The task: find the biaxial strain in the (100) plane at which Sn3SeS2 (Immm) has a density of 5.798 g/cm³, within 0.010 g/cm³. We use PET-OMAD-S in UPET for each run. Pick from -3, -2, -1 and 0 %. Those are the only settings we can run.

At -2 %, the first run gives 5.766 g/cm³.

The last value was too low. Since stretching a crystal usually lowers its density, the right move is toward -3 %. The result there is 5.828 g/cm³.

The settings -3 % and -2 % are neighbours, and the target of 5.798 g/cm³ lies between their results. Neither result is within the tolerance, though. The closest is -3 %, with 5.828 g/cm³. A straight line between the two results reaches the target at about -2.5 %.